# Which isotropic strain gives GaN (zinc blende) the wanted band gap

Using PBEsol in the unnamed plane-wave code, I searched for the isotropic strain at which GaN (zinc blende) has a band gap of 1.23 eV, to within 0.04 eV. The available runs cover -3, -2.5, -2, -1.5, -1, -0.5, 0, +0.5, +1, +1.5, +2, +2.5 and +3 % and nothing in between.

The run at 0 % comes out at 1.70 eV. The value is too high. With a single run I cannot tell the direction, so I make a second run at −2 %, which gives 2.09 eV. By a linear estimate from the last two runs, the target lies near +2.41 %. I run the closest available setting, +2.5 %, and get 1.24 eV. This result meets the target within the tolerance, and three runs were enough.